I wanted to know at which pressure the density of ScGaIn2O6 (P-6m2) reaches 6.07 g/cm³, within 0.01 g/cm³. I answered this with calculations using PET-OMat-S in UPET. My runs can be set up at 0, 2, 4, 6 and 8 GPa and nowhere else.

My first run was at 0 GPa, and the result is 5.79 g/cm³. The current value is too low. From physics, pressure raises the density. The next setting is therefore 4 GPa, and there the value is 5.93 g/cm³.

Drawing a straight line through the last two points puts the target at about 8.0 GPa. At 8 GPa, the closest available setting, the result is 6.06 g/cm³. This is within the tolerance, so I ended the search here.